Which of 9 crystals of space group R3m has an effective hole mass of 0.327 mₑ, within 0.030 mₑ, is determined with r2SCAN in VASP, the effective hole mass being calculated for one candidate at a time.

The minimum direct gap of each candidate is known from earlier calculations and is listed below.

| candidate | minimum direct gap (eV) |
|---|---|
| KS3Br | 2.0 |
| Al5As4P | 2.6 |
| Al4AsP2N | 0.3 |
| Zn2BeS3 | 3.4 |
| NaAsNCl | 2.0 |
| Zn2Cd3Te5 | 1.2 |
| Al5Sb2As2P | 1.0 |
| Zn3Be2Se4S | 2.6 |
| MgAlGaO4 | 3.7 |

Among crystals of space group R3m, a larger effective hole mass is mostly seen where the minimum direct gap is larger, according to earlier results. This guides the selection.

1. For KS3Br, taken first, the effective hole mass is found to be 2.973 mₑ.
2. As the value is too high, Al4AsP2N is calculated next, its minimum direct gap being smaller at 0.3 eV. The result is 0.326 mₑ.

This crystal is therefore the one sought, and the search is ended.